We want to find the pressure at which Li3Ni3AgO8 (R-3m) has a density of 5.406 g/cm³, within 0.030 g/cm³. To find it, we use calculations with PBEsol, carried out in VASP 6.6.1. Calculations are available only at the following settings: 0, 5, 10 and 15 GPa.

The search begins at 0 GPa, where the result is 5.147 g/cm³. The value so far is too low. Since pressure raises the density, the next setting should lie on the side this indicates, so we try 5 GPa. It gives 5.406 g/cm³. The search therefore ends after two runs, since the result is within the tolerance.